This section concerns the pressure needed for the band gap of W4Te3S5 (Pm) to reach 0.26 eV, within a tolerance of 0.01 eV. I ran PBE+D3(BJ) calculations in GPAW at successive settings. Calculations can be carried out only at the following settings: 0, 1, 2, 3 and 4 GPa.

I started the search at 2 GPa, which gave 0.29 eV.

With the result above the target and no direction yet known, I tried 1 GPa next, which gave 0.26 eV.

With this value inside the tolerance, I stopped the search after two runs in total.